# Formation energy of crystals that contain scandium: screening for a target value

Task: among 12 crystals that contain scandium, find one with a formation energy of -0.4947 eV/atom ± 0.1000 eV/atom. Candidates are calculated one by one with PBEsol in the unnamed code. The mean nearest-neighbour distance of each candidate, taken from earlier calculations, is listed below.

```
candidate    structure  mean nearest-neighbour distance (Å)
Y2ScAlO6            R3                                 2.02
LaScTaNbO8          Cm                                 1.97
ThSc3       Cu3Au type                                 3.29
ScHg2SbO6        Fm-3m                                 2.14
ScInTe2           R-3m                                 3.01
ScSbO3             R3m                                 2.02
Sc2C          I4_1/amd                                 2.25
BaCaScTaO6       F-43m                                 2.16
ScMnBC            P4mm                                 1.84
Sc4GaN5           I4/m                                 2.20
ScAu7Pt           Imm2                                 2.81
ScZn3C2         P6/mmm                                 2.30
```

For crystals that contain scandium, a larger mean nearest-neighbour distance has mostly been found together with a higher formation energy in earlier results. The next candidate was selected on this basis. Starting with ScAu7Pt, a formation energy of -0.3013 eV/atom is obtained. This is too high, so a crystal with a smaller mean nearest-neighbour distance is taken next: ScZn3C2, with 2.30 Å. It gives 0.6575 eV/atom. The result for ScZn3C2 moved away from the target, against the rule of thumb. The mean nearest-neighbour distance is therefore not all that counts. The search is continued. Since the result is too high, LaScTaNbO8 follows, its mean nearest-neighbour distance being smaller at 1.97 Å. It gives -3.1463 eV/atom. A straight line through the last two results puts the target at a mean nearest-neighbour distance of about 2.20 Å. Of those left, Sc4GaN5 comes nearest (2.20 Å) and gives -1.6427 eV/atom. From a straight line through the latest two points, a mean nearest-neighbour distance of about 2.38 Å is expected. Sc2C (2.25 Å) is calculated next: -0.4586 eV/atom. With this result the search ends, since this crystal is the one being looked for.